Screening aluminium-doped crystals that contain nitrogen for a target change in volume per atom

The task is to find, among 10 aluminium-doped crystals that contain nitrogen, one with a change in volume per atom of 4.9 %, within 0.1 %. Candidates are calculated one after another with PET-OMat-S in UPET.

For each candidate, the distance to the site's neighbours is available from earlier calculations:

```json
[
  {"candidate": "YScInN3", "crystal structure": "Imm2", "defect": "Al-doped, cell of 30 atoms", "mean distance to neighbours (Å)": 2.29},
  {"candidate": "Si3Ge2SnN8", "crystal structure": "Pm", "defect": "Al-doped, cell of 28 atoms", "mean distance to neighbours (Å)": 1.88},
  {"candidate": "BC2N", "crystal structure": "Pmm2", "defect": "Al-doped, cell of 32 atoms", "mean distance to neighbours (Å)": 1.80},
  {"candidate": "Si2GeSn3N8", "crystal structure": "C2", "defect": "Al-doped, cell of 28 atoms", "mean distance to neighbours (Å)": 1.88},
  {"candidate": "Si2Ge3SnN8", "crystal structure": "Imm2", "defect": "Al-doped, cell of 28 atoms", "mean distance to neighbours (Å)": 2.01},
  {"candidate": "Ga2PN", "crystal structure": "P3m1", "defect": "Al-doped, cell of 36 atoms", "mean distance to neighbours (Å)": 1.89},
  {"candidate": "Ti5SiN8", "crystal structure": "I-4", "defect": "Al-doped, cell of 28 atoms", "mean distance to neighbours (Å)": 1.88},
  {"candidate": "YSc2N3", "crystal structure": "P-3m1", "defect": "Al-doped, cell of 24 atoms", "mean distance to neighbours (Å)": 2.23},
  {"candidate": "Zn3Si2GeN6", "crystal structure": "P31m", "defect": "Al-doped, cell of 36 atoms", "mean distance to neighbours (Å)": 1.93},
  {"candidate": "Nb2Cr2CN", "crystal structure": "P4mm", "defect": "Al-doped, cell of 24 atoms", "mean distance to neighbours (Å)": 2.05}
]
```

Earlier results for aluminium-doped crystals that contain nitrogen show that those with a larger distance to the site's neighbours mostly have a smaller change in volume per atom, and we use this to guide the choice.

1. We start with Al-doped YScInN3, which gives -1.5 %.
2. This is too low, so we move to a crystal with a smaller distance to the site's neighbours: Al-doped BC2N, with 1.80 Å. It gives 4.9 %.

That is within the tolerance, so the search ends with this crystal.